The aim is to find the biaxial strain in the (001) plane at which GaInAsP (P-4m2) has a band gap of 0.988 eV, within 0.006 eV. The runs were made with LAK in VASP. The choice is limited to -0.75, 0, +0.75 and +1.5 %, since these are the only settings at which runs can be made.

The search starts at -0.75 %, with a result of 1.037 eV. The search began at the edge of the available settings, where the result came out too high. This leaves one direction open, and the run with +0.75 % gives 0.984 eV. This is close enough to the target to fall within the tolerance, and the search finishes with two runs. Interpolated between the runs, the setting that gives exactly 0.988 eV is close to +0.637 %.